Here we have 12 crystals of four elements, and we want the one whose bulk modulus is 151.92 GPa, give or take 7.00 GPa. The bulk modulus of each candidate gets calculated with MACE-MPA-0 in MACE 0.3.16, one after the other.

So we start from what earlier calculations give for the volume per atom of each candidate:

```
candidate    structure  volume per atom (Å³)
Li4GaAu2Pb         R3m                16.983
Ta4Fe4BiSb3      P-43m                17.301
Al5InSbN5         P3m1                13.670
Y2ScGaO6            R3                12.959
Cs4VInP4          I222                35.155
Ti3Ir3Si2Ge      P-62m                14.923
Fe3Co3NiPd2       P31m                12.491
ScAlAsN           P3m1                18.262
Na3PSe2S2           Cc                23.769
HfTaSiGe            Pm                16.655
Zr3HfCr2N6       P-3m1                11.365
RbLaMg4As4        P2/m                26.134
```

Because earlier results for crystals of four elements show a larger volume per atom mostly paired with a lower bulk modulus, the volume per atom guides which candidate to try. We start with Na3PSe2S2, whose bulk modulus comes out as 21.49 GPa. This undershoots. The search turns to Zr3HfCr2N6, whose volume per atom is smaller at 11.365 Å³. The result is 202.34 GPa. If the change between the last two results were linear, the target would sit at a volume per atom of about 14.823 Å³. Among those left, Ti3Ir3Si2Ge is closest at 14.923 Å³. It gives 192.93 GPa. That is too high, so a crystal with a larger volume per atom comes next: ScAlAsN, with a volume per atom of 18.262 Å³. It gives 84.30 GPa. Taking a straight line through the last two results, the target lands at a volume per atom near 16.184 Å³, so we try HfTaSiGe, at 16.655 Å³, and get 149.93 GPa. Here we have it: this crystal is the one we wanted.